Among 9 crystals of four elements, which one has a band gap of 6.9 eV? The tolerance is 0.2 eV. Candidates are calculated one after another with HSE06 in VASP. Structural relaxation was done separately, using PBEsol.

The following table gives the mean atomic mass of all candidates. These values were available before the search.

```
candidate,structure,mean atomic mass (u)
CuAg2AsSe4,Aem2,83.8
NaCdCuTe2,P-4m2,90.8
HfZnSi2O7,C2,37.5
AlGa3As3P,Pm,61.5
LuAlGa2O6,R3,43.7
Si2GeSnO8,Cmmm,31.3
AlGaP2O8,C2,23.9
TiMnPb2O6,Fm-3m,61.3
Sr2Ca2GeSn,Pmn2_1,74.5
```

Among crystals of four elements, a higher mean atomic mass mostly goes with a smaller band gap. The search uses this rule to choose the next candidate.

1. The search begins with TiMnPb2O6, which gives a band gap of 1.9 eV.
2. Too low, so we move to a lower mean atomic mass. The candidate is AlGaP2O8, at 23.9 u. The calculation yields 6.9 eV.

The tolerance is met by this crystal. The search took two runs in total.